Candidates for a given formation energy among crystals that contain calcium

It is to be found which of 14 crystals that contain calcium reaches a formation energy of -0.472 eV/atom to within 0.100 eV/atom. For this, PBEsol calculations in VASP 6.6.1 are run on one candidate at a time. The following table gives the mean atomic mass, already known, for each candidate.

| candidate | structure | mean atomic mass (u) |
|---|---|---|
| Ca3Hf3Ge2C2 | P-4m2 | 82.5 |
| Ca2TiCrO6 | P4/mmm | 27.6 |
| CaZnO2 | R3m | 34.4 |
| CaCrS4 | I4_1/amd | 36.7 |
| Ca2AgO3 | C2/m | 39.3 |
| CaHgBr3 | R3c | 96.1 |
| CaGe2Sn | P4/mmm | 76.0 |
| CaCuSb | P6_3/mmc | 75.1 |
| Ca2SiO4 | Pnma | 24.6 |
| SrCaRu2O6 | Amm2 | 42.6 |
| CaZrCo2O6 | P4/mmm | 34.5 |
| CaMnBi2 | I4/mmm | 128.2 |
| CaLi2SiO4 | I-42m | 18.3 |
| CaMgS2 | R-3m | 32.1 |

In choosing candidates, use is made of earlier results for crystals that contain calcium, in which a higher formation energy was mostly found where the mean atomic mass was higher.

A first calculation was made for Ca3Hf3Ge2C2, giving -0.292 eV/atom.

The last result lies above the target, which points to a crystal with a lower mean atomic mass. CaGe2Sn, at 76.0 u, produces -0.330 eV/atom.

That is too high, so the next candidate should have a lower mean atomic mass: CaCuSb, with a mean atomic mass of 75.1 u. It gives -0.683 eV/atom.

At this stage the search is considered complete, with no crystal found. The results so far, read together with the search rule, point to a mean atomic mass between 75.1 u and 76.0 u. No untried candidate is located in that range. Of all the results, the one for CaGe2Sn came closest, at -0.330 eV/atom. The total effort amounted to three runs.